Tuning the change in volume per atom of Cu7Rh (P-6m2) through the pressure

This section searches for the pressure at which Cu7Rh (P-6m2) has a change in volume per atom of −3.26 %, within 0.20 %. The runs use r2SCAN in VASP. No values are stored for settings other than 2.5, 5, 7.5 and 10 GPa.

First, at 7.5 GPa: −4.54 %. The value is below the target. With only one run, the direction is not yet known, so 5 GPa is tried next and gives −3.16 %. Since this lies within the tolerance of the target, no further runs are needed. The value of −3.26 % itself would fall at about 5.18 GPa, by interpolation between the runs.